## Target Fermi velocity in crystals with the half-Heusler structure

Target: a Fermi velocity of 4.9 ×10⁵ m/s, within 0.3 ×10⁵ m/s. Candidates: 12 crystals with the half-Heusler structure. Method: PBEsol in Quantum ESPRESSO, one candidate at a time. Earlier calculations give the volume per atom of every candidate. The values are listed below.

```
candidate,volume per atom (Å³)
CuPtIr,15.12
AlNiCu,13.82
MnPtSi,15.74
TaNiSi,14.71
MnNiSb,16.43
IrMoSi,16.26
MnAuSi,17.24
MnPtSb,19.29
ZnAlPd,16.77
CoWSi,13.86
MnPdSb,19.12
ZnAlAu,17.87
```

Earlier results for crystals with the half-Heusler structure show that those with a larger volume per atom mostly have a higher Fermi velocity. This guides the choice.

The search begins with CuPtIr, which gives 2.4 ×10⁵ m/s. Too low. We pick a candidate with a larger volume per atom, ZnAlPd (16.77 Å³). The result is 10.4 ×10⁵ m/s. A straight line through the last two results puts the target at a volume per atom of about 15.64 Å³. Among those left, MnPtSi comes nearest (15.74 Å³). It gives 5.5 ×10⁵ m/s. The search ends without a match. Based on the results so far and the search rule, the wanted crystal should have a volume per atom between 15.12 Å³ and 15.74 Å³. No untried candidate has a volume per atom in that range. The closest result was for MnPtSi, with 5.5 ×10⁵ m/s.